# Setting the volume per atom of Ir (fcc) by varying the pressure

At which pressure does the volume per atom of Ir (fcc) reach 13.92 Å³, within 0.05 Å³? Runs with r2SCAN in the unnamed code answer this. The choice is limited to -2, -1, 0, 0.9, 2.1, 4.5, 9, 15 and 30 GPa, since calculations are possible at these settings and at no others.

The search begins at 0 GPa, with a result of 14.20 Å³. It is known that pressure lowers the volume per atom. Because the current value is too high, the next run used 9 GPa and obtained 13.89 Å³. That result is within the tolerance, and the search stops after two runs. By interpolation between runs, the exact value 13.92 Å³ corresponds to about 8.129 GPa.